# Finding the thickness of a film with (001) faces that gives TiCu4S4 (I-42m) a chosen minimum direct gap

This section searches for the thickness of a film with (001) faces that gives TiCu4S4 (I-42m) a minimum direct gap of 1.211 eV, within 0.020 eV, using WC in SIESTA. The crystal structures were relaxed beforehand with PBEsol, a different method from the one used for these values. The available settings are 5.2, 10.5, 15.7 and 20.9 Å. Calculations at any other setting cannot be requested.

We start at 20.9 Å and obtain 1.520 eV. With the first result too high and the first setting already at the edge of the range, there is only one direction left to search. Running 15.7 Å next gives 1.507 eV.

The result moved toward the target without reaching it, so the next run goes further, to 10.5 Å, and gives 1.372 eV. Still short of the target after a step in the right direction, we go on to 5.2 Å. The result is 1.201 eV. With that, the target is reached within the tolerance and the workflow stops.